Using PBEsol in VASP 6.6.1, we calculate the formation energy of 12 crystals of space group P3m1 that contain nitrogen one by one until one reaches -0.4174 eV/atom, within 0.0600 eV/atom. Values of the volume per atom for all candidates, known from earlier calculations, are given here.

```
candidate   volume per atom (Å³)
EuGeN2                     15.35
Ti2VCN2                     9.16
HfCrN2                     12.21
Al4B2As5N                  18.35
TaMo3CN3                   12.15
Zr2TaC2N                   11.88
Hf2TiC2N                   11.24
ZrMoCN                     11.35
In2B4Sb5N                  19.77
Ga3In2AsN6                 13.25
CrWMoN3                     9.37
NbRuN                      12.52
```

To choose among the candidates, we use what earlier results for crystals of space group P3m1 that contain nitrogen show: a larger volume per atom mostly comes with a higher formation energy.

The first candidate is In2B4Sb5N, with a formation energy of 0.5052 eV/atom. That is too high, so the next candidate has a smaller volume per atom: EuGeN2, with 15.35 Å³. It gives -0.4516 eV/atom. With this result the search is complete, and this is the crystal that was looked for.